Which of these 12 crystals of space group P-4m2 that contain oxygen has an effective electron mass of 0.37 mₑ, within 0.03 mₑ? To find out, I calculate the effective electron mass for one candidate at a time with r2SCAN in VASP 6.6.1.

Here is the band gap of each candidate, as known from earlier calculations:

| candidate | band gap (eV) |
|---|---|
| TaAsO4 | 0.8 |
| ZrHf3O8 | 5.0 |
| Cs2K3NaTeO2 | 0.4 |
| ZrGeO4 | 1.7 |
| BaLiCuO2 | 2.4 |
| HfSiO4 | 3.2 |
| Hf3SnO8 | 3.3 |
| Cs2K3CuTeO2 | 1.1 |
| SiSn3O8 | 2.9 |
| HfSi3O8 | 5.2 |
| Si3SnO8 | 4.3 |
| Hf4Ti2SiGeO16 | 4.3 |

For crystals of space group P-4m2 that contain oxygen, earlier results suggest that the band gap and the effective electron mass mostly rise together: a larger band gap tends to mean a larger effective electron mass. I chose the candidates with this in mind.

First came Si3SnO8. Its effective electron mass came out at 0.75 mₑ. Too high, so the search moved to a smaller band gap. The next candidate, SiSn3O8 with 2.9 eV, gave 0.39 mₑ. Since that is close enough to 0.37 mₑ, this crystal is the one the search was meant to find, and the search ends after two runs.